We search 11 crystals of four elements for a Young's modulus of 298.9 GPa, allowing a tolerance of 10.0 GPa. Each candidate is treated individually with UPET at the PET-OMat-S level.

Earlier calculations provide the mean nearest-neighbour distance for every candidate, as summarised in the following table.

| candidate | mean nearest-neighbour distance (Å) |
|---|---|
| Ba2TiSnO6 (Fm-3m) | 2.1945 |
| LiAlC2O6 (R-3) | 1.4507 |
| NiIr2RuSi8 (P2/m) | 2.4036 |
| Hf2NbMo3N6 (P-62m) | 2.2054 |
| Y4MnFe3Si4 (P-4m2) | 2.5469 |
| Fe2Ni2Pd5Si (P4/mmm) | 2.6069 |
| Ta2NbCN2 (Pm) | 2.1005 |
| GaInSbN (R3m) | 2.2108 |
| V3WSi2C2 (P3m1) | 2.1774 |
| Ta2VCN2 (Amm2) | 2.0223 |
| Sr2SnSbP2 (P4mm) | 2.6732 |

The choice of the next candidate is informed by earlier results for crystals of four elements, in which the Young's modulus tends to be lower where the mean nearest-neighbour distance is larger.

For the first candidate, Ta2NbCN2, the calculation yields 407.0 GPa. With the result too high, NiIr2RuSi8 is selected for its larger mean nearest-neighbour distance (2.4036 Å). Its calculated value is 118.8 GPa. A linear estimate from the two most recent results suggests a mean nearest-neighbour distance of approximately 2.2142 Å. The nearest remaining candidate is GaInSbN, with 2.2108 Å, which yields 56.7 GPa. The result for GaInSbN moved away from the target, contrary to the rule of thumb, indicating that the mean nearest-neighbour distance is not the only factor. The search continues. With the result too low, V3WSi2C2 is selected for its smaller mean nearest-neighbour distance (2.1774 Å). Its calculated value is 298.3 GPa. This crystal is therefore the one sought, and the search ends after four runs.